# Locating a chosen minimum direct gap among crystals of space group F-43m that contain chlorine

Among 9 crystals of space group F-43m that contain chlorine, we look for one whose minimum direct gap comes to 2.2 eV, allowing 0.1 eV. The minimum direct gap is obtained with PBE in VASP, candidate by candidate. Each candidate has a mean nearest-neighbour distance known from earlier calculations. These values appear in the following table.

```
candidate	mean nearest-neighbour distance (Å)
CsRbZrCl6	2.766
CsClO4	1.791
CsKAgSbCl6	2.898
CsRbTiCl6	2.659
CsKScAgCl6	2.771
CsRbPtCl6	2.646
TlClO4	1.768
CsRbHfCl6	2.747
RbClO4	1.769
```

Earlier results for crystals of space group F-43m that contain chlorine show that those with a larger mean nearest-neighbour distance mostly have a smaller minimum direct gap. This trend guides the choice of candidates.

1. We begin with TlClO4, which gives 4.6 eV.
2. This is too high, so a crystal with a larger mean nearest-neighbour distance comes next: CsRbTiCl6, with 2.659 Å. It gives 2.2 eV.

With this result inside the tolerance, the search among the crystals stops here.